This search addresses the biaxial strain in the (0001) plane at which WMo2 (CdI2 type) attains a strain normal to the plane of −0.480 % (tolerance 0.100 %), using GPAW at the LDA level. Only the settings -1, -0.5, +0.5 and +1 % were accessible to the calculations.

The search is started at +1 %, where −0.968 % is obtained. +0.5 % was tried next, because the value so far was too low and a crystal that is stretched in a plane usually gets thinner across it. It gave −0.495 %. The target of −0.480 % is thus met within the tolerance, and no further runs were required.